This memo records a search for the strain along the line at right angles to a shortest lattice vector under uniaxial stress at which Bi4Te3S3 (single layer) reaches a band gap of 0.85 eV, give or take 0.01 eV. All runs use PBEsol in VASP 6.6.1. The settings open to me are 0, +1, +2 and +3 %. Nothing in between can be run.

The first run, at 0 %, gives 1.00 eV. The first run was at the end of the setting range, and its value was too high. With only one direction left, I moved to +2 %, which gave 0.90 eV.

A straight line through the last two runs reaches the target at about +3.0 %. The nearest available setting is +3 %, which gives 0.85 eV. That meets the target within tolerance. I ended the search after three runs.